We searched among 13 crystals of three elements for one with a volume per atom of 10.656 Å³, within 0.600 Å³, calculating the volume per atom of one candidate at a time with r2SCAN+rVV10 in VASP 6.6.1.

We already had the mean atomic mass for all candidates, as shown in the table.

| candidate | mean atomic mass (u) |
|---|---|
| GaIn3Sb4 (Pmm2) | 113 |
| TaNbP2 (Pmm2) | 84 |
| ZrGeN2 (R-3m) | 48 |
| Ni2CuSn (F-43m) | 75 |
| ScHfSn (P4/nmm) | 114 |
| Mo3SnTe8 (P-6m2) | 119 |
| GaIn4As5 (R3m) | 90 |
| ZrHfC2 (P4/mmm) | 73 |
| TiNb3N4 (R-3m) | 48 |
| Na4Se5S (Cm) | 52 |
| BaMg2As2 (P-3m1) | 67 |
| Sn3TeSe5 (P3m1) | 98 |
| CdGe2Cl6 (P-3m1) | 52 |

For crystals of three elements, earlier results indicated that a higher mean atomic mass mostly went with a larger volume per atom. We used this to choose among the candidates.

The search started with ZrHfC2. Its volume per atom was 12.703 Å³. Since the last result was too high, a candidate with a lower mean atomic mass was taken. For BaMg2As2 (67 u), 26.711 Å³ was obtained. The rule of thumb failed for BaMg2As2, whose result moved away from the target. Since mean atomic mass evidently did not settle the matter alone, we carried on. Being too high, the result led to the choice of TiNb3N4, a crystal with a lower mean atomic mass of 48 u, which yielded 10.383 Å³. The value was close enough to 10.656 Å³, and the search stopped with this crystal.